We want to find the biaxial strain in its plane at which WS2 (single layer) has a band gap of 2.068 eV, to within 0.020 eV, using r2SCAN calculations in GPAW. Calculations are available only at the following settings: -1, -0.5, 0, +0.5 and +1 %.

Starting at 0 %, the result is 1.887 eV.

The value is too low, and the direction to move is not yet known, so a second run follows at +1 %. It yields 1.623 eV.

From a linear estimate based on the last two runs, the target should be reached near -0.69 %. The closest setting we can use is -0.5 %, and it yields 1.995 eV.

The last two runs, joined by a straight line, suggest about -0.79 %. We therefore try -1 %, the nearest available setting, which gives 2.070 eV.

That is close enough to the target of 2.068 eV, and the search stops.